The task is to find the pressure that brings the minimum direct gap of HfSnO4 (P-4m2) to 2.16 eV, within 0.02 eV. Calculations with PBEsol in VASP 6.6.1 answer it. At present the workflow accepts just the settings 0, 5, 10, 15 and 20 GPa.

At 0 GPa, the first calculation yields 2.03 eV.

At the outermost setting the first run gives a value that is too low. The remaining candidates all lie on one side, and the next run, with 5 GPa, gives 2.17 eV.

That meets the tolerance, and the search for 2.16 eV ends here.

By interpolation, the setting for exactly 2.16 eV is about 4.64 GPa.